## AlBAs2 (R3m): adjusting the biaxial strain in the (0001) plane to match a given in-plane stress

We want the biaxial strain in the (0001) plane that brings the in-plane stress of AlBAs2 (R3m) to 3.4 GPa, with a tolerance of 0.4 GPa. To find it, we run calculations with LDA in CP2K at several settings. Only the settings -2, -1, +1 and +2 % are open to us, so we work with these.

Our first try is at −1 %, and it comes out at −2.1 GPa. So far the result is too low. Here it helps that more stretching needs more tensile stress. Following that, we move to +2 %, which gives 3.7 GPa. The result falls within the tolerance, so the search is finished after two runs.